**Crystals of space group P3m1 with a given band gap**

Among 12 crystals of space group P3m1, one with a band gap of 1.58 eV within 0.09 eV is sought. PBE+D4 calculations in CP2K treat one candidate at a time. All crystal structures are those relaxed with PBEsol before the present runs. Candidates listed with their known mean atomic mass:

```
candidate   mean atomic mass (u)
Ga3AlN4                       37
SiC                           20
GaIn2SbAs2                    95
Mg3Te2S                       60
KLuZnH6                       32
GaIn2SbP2                     81
GaAlN2                        31
GaIn2SbN2                     75
In6PN5                        66
KLuCdH6                       37
Al6PN5                        22
MgZnCd2S4                     55
```

Within crystals of space group P3m1, earlier data link a higher mean atomic mass with a smaller band gap in most cases. This guides the choice, and the rule is not applied beyond crystals of space group P3m1.

The search begins with SiC, whose band gap comes out at 1.94 eV. This is too high, so a crystal with a higher mean atomic mass is next: GaAlN2, with 31 u. It gives 2.89 eV. Contrary to the rule of thumb, GaAlN2 moves the result away from the target, which shows that the mean atomic mass is not the only factor. The search continues. The next candidate, Mg3Te2S, has a higher mean atomic mass of 60 u and gives 1.54 eV. The search stops here, since this crystal meets the target. Total: three runs.